Screening of crystals of four elements by shear modulus

Of 9 crystals of four elements, the one whose shear modulus equals 32 GPa to within 3 GPa is to be identified. Calculations are done singly, with PET-OMat-S using UPET. From previous calculations, the following values of the volume per atom are known for the candidates.

| candidate | structure | volume per atom (Å³) |
|---|---|---|
| Al2BAsN4 | Pm | 9.8 |
| FeRuTe2Se2 | P2/m | 20.1 |
| Al2GaIn3N6 | C2/m | 10.9 |
| NaTiIN | R3m | 18.7 |
| AlIn3Bi2Sb2 | Cm | 36.6 |
| ZrHfSiGe | P2_1/m | 18.1 |
| HfVWC3 | P3m1 | 10.6 |
| MnFeNi3Pt3 | P-4m2 | 13.2 |
| Y6ScAlN8 | C2/m | 13.6 |

For crystals of four elements, previous results indicate that the shear modulus is mostly lower when the volume per atom is larger. This is used to order the candidates. The first calculation, for Al2GaIn3N6, yielded 101 GPa. The value lies above the target. The next calculation was for NaTiIN, which has a larger volume per atom (18.7 Å³), and the result was 31 GPa. The result matches the target of 32 GPa, so this is the crystal that was looked for. The search took two runs.